# Among point defects in crystals that contain lead, one crystal with the wanted change in volume per atom

Among 9 point defects in crystals that contain lead, the search is for a crystal with a change in volume per atom of 1.210 %, allowing 0.100 %. Each candidate's change in volume per atom is computed in turn with rev-vdW-DF2 in VASP. For each candidate, the distance to the site's neighbours is already known from previous calculations:

| candidate | crystal structure | defect | mean distance to neighbours (Å) |
|---|---|---|---|
| SiPbSe3 | R3m | 25% Ga | 2.3171 |
| Pb4Se3S | Pmm2 | 8.33% I | 3.3148 |
| PbS | P6_3mc | Sb-doped, cell of 36 atoms | 3.0923 |
| CdPb2I6 | P3m1 | Ga-doped, cell of 36 atoms | 3.0394 |
| TiPbSe3 | R3m | 25% Nb | 2.6391 |
| TiPbSe2S2 | P3m1 | V-doped, cell of 24 atoms | 2.4329 |
| SnPbTe2 | Amm2 | Sb-doped, cell of 24 atoms | 3.1020 |
| PbI2 | P6_3mc | 25% Bi | 3.1862 |
| PbO | P4/nmm | Ge-doped, cell of 32 atoms | 2.0740 |

Previous results for point defects in crystals that contain lead reveal that the distance to the site's neighbours and the change in volume per atom tend to rise together, those with a larger distance to the site's neighbours mostly having a larger change in volume per atom. This helps to narrow the search. Calculated first, TiPbSe3 with 25% Nb has a change in volume per atom of 0.260 %. Too low, then. Moving to a larger distance to the site's neighbours leads to Sb-doped PbS (3.0923 Å), for which the calculation returns 0.188 %. Contrary to expectation, Sb-doped PbS lies further from the target. The distance to the site's neighbours alone does not decide the outcome, and the search goes on. With the value below the target, Pb4Se3S with 8.33% I is chosen for its larger distance to the site's neighbours of 3.3148 Å. Its result is 1.625 %. Linear estimation gives a distance to the site's neighbours of about 3.2505 Å for the target. Among the candidates left, PbI2 with 25% Bi lies nearest at 3.1862 Å, and its result is 1.164 %. This crystal is therefore the one sought, and the search ends here.